The question is at which biaxial strain in the (001) plane the in-plane stress of GaAl3N4 (C2/m) reaches 3.551 GPa, within 0.800 GPa. Calculations with SevenNet-0+D3(BJ) in SevenNet 0.13.0 answer it. Each run must use one of the settings -2, -1, +1 and +2 %.

A first calculation at +2 % yields 7.519 GPa. The value so far is too high. It is known that more stretching needs more tensile stress. The next setting is chosen on the side this points to. That setting is -1 %. It gives -4.096 GPa. The last two runs define a straight line. It meets the target at about +1.0 %. At +1 %, the nearest setting, the value is 3.863 GPa. This lies within the tolerance, and the search ends.